This part concerns B2PN (P-6m2). Using LDA calculations in SIESTA, I search for the pressure at which its density is 2.23 g/cm³, give or take 0.01 g/cm³. For this question I am limited to the settings 0, 1, 2 and 4 GPa, and I cannot place runs between them.

At 0 GPa I get 2.20 g/cm³.
The value so far was too low. Since pressure raises the density, I moved to 1 GPa, on the side this points to, and obtained 2.27 g/cm³.
The search stops here without success. Between the neighbouring settings 0 GPa and 1 GPa, the result passes the target of 2.23 g/cm³, but neither of them comes within the tolerance. Of the two, 0 GPa is closer, giving 2.20 g/cm³. Linear interpolation between their results puts the target at about 0.4 GPa.